At which biaxial strain in the (0001) plane does the mean nearest-neighbour distance of GaInTeSe (P-3m1) reach 2.643 Å, within 0.001 Å? r2SCAN+rVV10 calculations in VASP 6.6.1 answer this. Calculations are available only at the following settings: -1, 0, +1 and +2 %.

The first run, at 0 %, gives 2.625 Å. It is known that stretching a crystal usually moves its atoms apart. As the value is too low, the search moves to +1 % and obtains 2.634 Å. A straight line through the two latest runs gives about +2.0 %. Rounded to the nearest setting, +2 %, the run yields 2.643 Å. The result meets the target of 2.643 Å within the tolerance, so no further run is needed. The search took three runs.

The runs described above are listed below in the order in which they were made.

| strain (%) | mean nearest-neighbour distance (Å) |
|---|---|
| 0 | 2.625 |
| 1 | 2.634 |
| 2 | 2.643 |